Among 12 crystals of space group P-31m that contain oxygen, one was sought whose lattice parameter a came to 5.107 Å, to within 0.030 Å. The candidates were calculated one by one with PBEsol, using VASP.

The table below lists the mean atomic mass of the candidates, which was known before the search began.

```
candidate    mean atomic mass (u)
MgW2O6                      54.22
AlGaIn2O4                   48.79
PdAs2O6                     39.14
SrAs2O6                     37.05
BaCaSb4O12                  47.58
Al5GaAg6O12                 43.49
LaCrTeO6                    46.06
Sn6O                       104.04
NiAs2O6                     33.84
SrBi2O6                     66.84
AlGaCu2O4                   35.97
SrSb2O6                     47.46
```

The selection was guided by earlier results for crystals of space group P-31m that contain oxygen, in which the lattice parameter a was mostly larger where the mean atomic mass was higher.

The search began with AlGaCu2O4, which gave 5.045 Å.

This was too low, so a crystal with a higher mean atomic mass was taken next: PdAs2O6, whose mean atomic mass was 39.14 u. It gave 4.881 Å.

The result for PdAs2O6 moved away from the target, against the rule of thumb, so the mean atomic mass was not all that counted. The search went on. As the value was below the target, AlGaIn2O4 was calculated next, having a higher mean atomic mass, 48.79 u. It gave 5.108 Å.

This crystal was therefore the one sought, and the search ended after three runs.